Target: a transverse strain of -0.405 % for NbWMo2 (Cmm2), to within 0.080 %, by varying the strain along [100] under uniaxial stress. Calculations were done with PBE in the unnamed code. We can carry out calculations at -3, -1.5, +1.5 and +3 %, and at no other settings.

We started at -3 %, which gives 0.788 %. So far the result is too high, and a crystal that is stretched in one direction usually shrinks across it. That points to +1.5 %, which gives -0.379 %. This is close enough to -0.405 %, and the search ends after two runs.